Runs with GFN1-xTB in tblite 0.8.0 are used to find the biaxial strain in the (0001) plane at which C (P6_3/mmc) reaches a volume per atom of 8.718 Å³. A deviation of up to 0.020 Å³ is accepted. Calculations are available only at -1, -0.5, 0, +0.5 and +1 %.

A first calculation at 0 % yields 8.554 Å³. A result that is too low calls for a change of setting. The change is chosen because stretching a crystal usually gives it more volume. +1 % is taken next. It yields 8.714 Å³. The target of 8.718 Å³ is reached within the tolerance. The search ends after two runs.